At which biaxial strain in the (001) plane does the effective hole mass of TiO2 (Pbca) come to 1.423 mₑ, within a tolerance of 0.006 mₑ? This is established through calculations with PBEsol using GPAW. For this purpose, computations are limited to the values -1.5, -0.75, 0, +0.75 and +1.5 %.

At +1.5 %, the first run produces a value of 1.533 mₑ. The search began at the edge of the range of settings, where the computed value proved too high. All remaining candidates lie on a single side, and among them +0.75 % is examined next, with a result of 1.494 mₑ. A linear estimate based on the last two results places the target near -0.62 %. The run is therefore made at -0.75 %, the closest available setting, and yields 1.443 mₑ. A straight line fitted to the last two values meets the target at approximately -1.34 %. The run at -1.5 %, the setting closest to this estimate, returns 1.420 mₑ. The value falls within the accepted tolerance, which brings the search to an end after four runs.